Which of 8 crystals of space group R-3m has a minimum direct gap of 2.4 eV, within 0.1 eV? We calculate the minimum direct gap for one candidate at a time, with HSE06 in the unnamed plane-wave code. r2SCAN+rVV10 provides the relaxed structures. The calculations here start from them. Each candidate comes with a known mean atomic mass, listed below.

| candidate | mean atomic mass (u) |
|---|---|
| ZrS2 | 51.8 |
| Sc2Te2Se | 84.8 |
| As2Te2Se | 96.8 |
| HfS2 | 80.9 |
| SnS2 | 60.9 |
| GeBi2Te4 | 143.0 |
| Bi2Te2Se | 150.4 |
| TiS2 | 37.3 |

Earlier results for crystals of space group R-3m show that those with a higher mean atomic mass mostly have a smaller minimum direct gap. We use this to guide the choice.

We start with GeBi2Te4. The result is 1.1 eV. Too low. Sc2Te2Se has a lower mean atomic mass, 84.8 u. Its result is 1.8 eV. The value falls short. We choose ZrS2, whose mean atomic mass of 51.8 u is lower. The calculation yields 2.4 eV. This crystal meets the target. No further calculation is needed.